Screening crystals that contain indium for a target estimated Vickers hardness

We search 9 crystals that contain indium for one with an estimated Vickers hardness of 4.2 GPa (to within 0.1 GPa), calculating candidates one by one with WC in SIESTA. The table below lists the formation energy for every candidate, taken from earlier calculations.

| candidate | structure | formation energy (eV/atom) |
|---|---|---|
| In4Sb3P | P-4m2 | -0.0681 |
| In3SbP2 | I-4m2 | -0.1114 |
| In6SbAs2P3 | P31m | -0.1475 |
| GaIn3Sb4 | P-43m | -0.0787 |
| Ga3InSb4 | P-43m | -0.0963 |
| InSb | zinc blende | -0.0785 |
| AlIn3P4 | P-43m | -0.2925 |
| AlIn2SbAs2 | Imm2 | -0.2235 |
| Al3InP4 | P-43m | -0.4915 |

For crystals that contain indium, earlier results suggest that the estimated Vickers hardness is mostly lower where the formation energy is higher, and the search follows this trend. Our first calculation, for In3SbP2, yields 3.9 GPa. Since the value falls short, we try In6SbAs2P3, whose formation energy is lower at -0.1475 eV/atom. It gives 4.0 GPa. The last two results point, on a straight line, to a formation energy of about -0.2197 eV/atom. The nearest remaining crystal is AlIn2SbAs2, with -0.2235 eV/atom, giving 4.2 GPa. This crystal fits the search, and no further candidates need to be checked.